I want to find the strain along [1-100] under uniaxial stress at which SrGa2 (P6/mmm) has a volume per atom of 25.442 Å³, within 0.030 Å³. For this, I run PBEsol calculations in VASP. The set of settings I can compute is fixed to 0, +1.5, +3 and +4.5 %, and no other setting can be checked.

Run 1 is at 0 %. It gives 24.992 Å³.

The result so far is too low. Since stretching a crystal usually gives it more volume, I move to +3 %, which gives 25.451 Å³.

With this the target is met, and I close the search after two runs.